We want the strain along [111] under uniaxial stress at which the volume per atom of SrTe (rock salt) comes to 37.5 Å³, give or take 0.1 Å³, and we are finding it with CHGNet 0.3.0 in the chgnet package. Runs are only possible at -1, 0, +1 and +2 %.

The first run, at 0 %, gives 37.7 Å³.

Our current value is too high, and stretching a crystal usually gives it more volume. That tells us which side to search, so the next setting was -1 %, giving 37.5 Å³. That is within the tolerance, so the search ends here after two runs.